For Y4Zr3HfO14 (R-3m) we search for the biaxial strain in the (0001) plane that gives a band gap of 5.351 eV within 0.010 eV. Each run is a PBE0@PBE calculation in GPAW. Keep in mind that the geometries were taken from an r2SCAN relaxation done beforehand. Calculations can be done at -3, -1.5, 0, +1.5 and +3 %, and at no other setting.

A first calculation at 0 % yields 5.444 eV. Too high, but one point says nothing about the direction. A second run at +1.5 % gives 5.480 eV. A straight line through the last two runs reaches the target at about -3.9 %. The nearest setting we can use is -3 %, and it gives 5.220 eV. With the target bracketed by the runs at -3 % and 0 %, -1.5 % is the natural next choice. It gives 5.356 eV. This is close enough to the target of 5.351 eV, and the search stops after four runs.